AlI3 (single layer): adjusting biaxial strain in its plane to reach a prescribed electron affinity

This search seeks the biaxial strain in its plane for which AlI3 (single layer) has an electron affinity of 3.63 eV, with a tolerance of 0.01 eV. Each run is an r2SCAN calculation performed in GPAW. Within this study, a crystal can be evaluated at 0, +1, +2 and +3 % only.

The first run, at +1 %, gives 3.66 eV. As the result exceeds the target and its dependence on the setting is not yet known, a second point is taken at 0 %, which gives 3.63 eV. The result lies within the tolerance, so the search is concluded.